Selecting from crystals of space group P4/mmm by density

Among 14 crystals of space group P4/mmm, a crystal with a density of 9.4 g/cm³, within 0.4 g/cm³, is sought. Candidates are calculated one after another with PBEsol, using the unnamed plane-wave code. The candidates are listed below together with their mean atomic mass, which is known in advance.

| candidate | mean atomic mass (u) |
|---|---|
| Sr2NbRuO6 | 47 |
| Ta3WMo2 | 153 |
| NbAl2Ir | 85 |
| CoNi2PtMo4 | 94 |
| FeNi | 57 |
| NiAuSn4 | 122 |
| TiAl5AgMo | 48 |
| Ba6SiGeO2 | 96 |
| MnIr | 124 |
| Gd4BiSbC4 | 101 |
| TiAlPt2 | 116 |
| La3ScTi2O9 | 47 |
| NbIr | 143 |
| Sb | 122 |

Earlier results for crystals of space group P4/mmm show that those with a higher mean atomic mass mostly have a higher density. This guides the choice of candidates. Beginning with TiAlPt2, the calculation yields a density of 13.3 g/cm³. To bring the result down, a candidate with a lower mean atomic mass is needed. The next calculation is for NbAl2Ir, with a mean atomic mass of 85 u, and gives 9.4 g/cm³. The result matches the target of 9.4 g/cm³ within the tolerance, so this crystal is the one sought, found after two runs.